The question is which of 11 films with (11-20) faces that contain arsenic has an ionisation energy of 4.723 eV, within 0.030 eV. I calculated the ionisation energy for one candidate at a time, with PBEsol in GPAW 26.7.0. The mean nearest-neighbour distance of every candidate is already known from earlier calculations. I have listed them below.

| candidate | crystal structure | film | mean nearest-neighbour distance (Å) |
|---|---|---|---|
| AlGa2As2P(11-20) | P3m1 | 10.0 Å | 2.400 |
| Al2BiAs(11-20) | P3m1 | 6.4 Å | 2.521 |
| ScAlIn2As4(11-20) | P3m1 | 6.3 Å | 2.541 |
| BeGeAs2(11-20) | R3m | 7.6 Å | 2.271 |
| AlInAsP(11-20) | P3m1 | 8.2 Å | 2.414 |
| Al2InAs3(11-20) | P3m1 | 8.2 Å | 2.472 |
| AlGa4As5(11-20) | R3m | 8.1 Å | 2.448 |
| Al2GaAs3(11-20) | P3m1 | 10.1 Å | 2.446 |
| Ga2InSb2As(11-20) | P3m1 | 8.6 Å | 2.575 |
| Ga5Sb3As2(11-20) | R3m | 8.4 Å | 2.545 |
| Al2InAsP2(11-20) | P3m1 | 6.0 Å | 2.394 |

Earlier results tell us something about films with (11-20) faces that contain arsenic. When the mean nearest-neighbour distance is larger, the ionisation energy is mostly lower. I relied on that.

The first candidate is AlInAsP(11-20). Its ionisation energy comes out as 5.484 eV. The result is above the target. I moved to a crystal with a larger mean nearest-neighbour distance, Ga2InSb2As(11-20) with 2.575 Å. It comes out at 4.688 eV. A straight line through the last two results puts the target at a mean nearest-neighbour distance of about 2.568 Å. Ga5Sb3As2(11-20) comes nearest among those left, at 2.545 Å. It gives 4.717 eV. That matches the target of 4.723 eV. The search ends with this crystal, after three runs.